# Matching of a target c-axis Drude plasma energy within a set of crystals of space group P4/mmm

Which of 17 crystals of space group P4/mmm has a c-axis Drude plasma energy of 7.11 eV, to within 0.20 eV, is determined by calculating one candidate after another with r2SCAN in the unnamed plane-wave code. The Fermi velocity of each candidate, known from earlier calculations, is listed in the following table.

| candidate | mean Fermi velocity (×10⁵ m/s) |
|---|---|
| Ta2CuW | 3.1 |
| Zn3Ni | 6.8 |
| TiAgIr2 | 3.1 |
| NbW3 | 8.1 |
| Ti2AlW | 4.2 |
| InCuAu2 | 12.5 |
| La2CdCu | 3.6 |
| NiAgRu2 | 3.4 |
| MgZn2Cu | 12.3 |
| Al3Ag | 11.8 |
| NbIrRu2 | 4.9 |
| TaCo2Ir | 3.6 |
| TaCo2Cu | 4.3 |
| Ti2AlMo | 3.8 |
| TiAl | 4.1 |
| TiNb3 | 4.0 |
| Ta3W | 5.8 |

Among crystals of space group P4/mmm, earlier results indicate that the c-axis Drude plasma energy is mostly higher where the Fermi velocity is higher. This trend was used in selecting candidates. The search is started with TiAgIr2, which gives 3.49 eV. As the value falls short of the target, a candidate with a higher Fermi velocity is chosen, namely NbW3 (8.1 ×10⁵ m/s), which yields 7.10 eV. As this value lies within the tolerance of the target, the search among the crystals was concluded with this candidate.